The task is to find the pressure at which InAgPCl (P-6m2) has a lattice parameter a of 4.48 Å, to within 0.01 Å. The calculations use SCAN in VASP 6.6.1. Only the following settings are available for runs: 0, 2, 4 and 6 GPa.

The first run, at 2 GPa, gives 4.54 Å.

Our current result is too high. We know that pressure usually shortens the lattice parameters, and this tells us to move to 6 GPa. There the value is 4.44 Å.

The linear estimate from the last two runs is about 4.4 GPa. The nearest setting we can use is 4 GPa, and it yields 4.48 Å.

This result is close enough to the target of 4.48 Å, and we stop here after three runs.